# Candidates from crystals of four elements with a required minimum direct gap

Which of 11 crystals of four elements has a minimum direct gap of 2.17 eV, within 0.10 eV? To find out, we calculate the minimum direct gap of one candidate after another with PBEsol in GPAW 26.7.0. Earlier calculations provide the formation energy for every candidate, as summarised below.

```
candidate   structure  formation energy (eV/atom)
BaZrAl2O6         R32                     -2.9473
Zr2HfGeO8       P-4m2                     -2.9414
Ga3InAsP3        Amm2                     -0.3152
CsMg4AsN2      P4/mmm                     -0.4274
Rb4TiPtF12      P-3m1                     -2.7144
RbKMg2F6       P4/mmm                     -3.2742
Lu2ScAlO6        I4/m                     -3.2987
Ca2TiPbO6        I4/m                     -2.4414
BaSr2Ti3O9     P4/mmm                     -3.2166
MgZnPbS3         P3m1                     -0.8203
HfTiGe2O8        Pmm2                     -2.3275
```

The choice of candidates is guided by earlier results for crystals of four elements, in which a higher formation energy mostly came with a smaller minimum direct gap. A first calculation, for Zr2HfGeO8, yields 1.08 eV. The result lies below the target. We therefore move to a lower formation energy and calculate Lu2ScAlO6 (-3.2987 eV/atom), which yields 3.62 eV. From a linear estimate through the last two results, the target lies near a formation energy of -3.0947 eV/atom. The closest remaining candidate is BaSr2Ti3O9, at -3.2166 eV/atom, which gives 2.09 eV. The search is complete after three runs, with this crystal as the result.